The question is what strain along [010] under uniaxial stress brings the mean nearest-neighbour distance of ZrRuSi2Ge2 (C2) to 2.6390 Å, give or take 0.0010 Å. It is settled by PBEsol calculations in the unnamed plane-wave code. The choice is restricted to -3, -2, -1 and 0 %.

The first run, at 0 %, gives 2.6301 Å. The first run used the setting at one end of the range, and its value was too low. Only settings on one side remain, so −2 % is next. It gives 2.6465 Å. Drawing a straight line through the last two results puts the target near −1.1 %. At −1 %, the nearest available, the value is 2.6384 Å. This lies close enough to the target of 2.6390 Å, and the search stops after three runs.